For ScCu3Se3 (R-3), the pressure is varied until the lattice parameter a is 6.535 Å within 0.020 Å. Each run is a PET-OMat-S+D3(BJ) calculation in UPET. Runs are possible only at 0, 5, 10 and 15 GPa.

First run at 5 GPa gives 6.601 Å. Current result too high, and pressure usually shortens the lattice parameters, so the search moves to 10 GPa. Result: 6.489 Å. Search ends without a match. 6.535 Å lies between the results of the neighbours 5 GPa and 10 GPa, yet both miss the tolerance. 10 GPa comes closest at 6.489 Å, and linear interpolation puts the target near 7.9 GPa.